The aim is to find the strain along [010] under uniaxial stress at which Nb2PtIrMo4 (Pm) has a mean nearest-neighbour distance of 2.5503 Å, to within 0.0007 Å. Each run uses PET-OMAD-S in UPET. Results can be obtained at -1.6, -0.8, 0, +0.8 and +1.6 %, but not at intermediate settings.

Run one is made at 0 % and gives 2.5615 Å. So far the result is too high. It is known that stretching a crystal usually moves its atoms apart. The search therefore moves to -0.8 %, which gives 2.5565 Å. A straight line through the last two runs reaches the target at about -1.79 %. The nearest available setting is -1.6 %, which gives 2.5506 Å. The target was 2.5503 Å. This result is within the tolerance, so no further run is needed.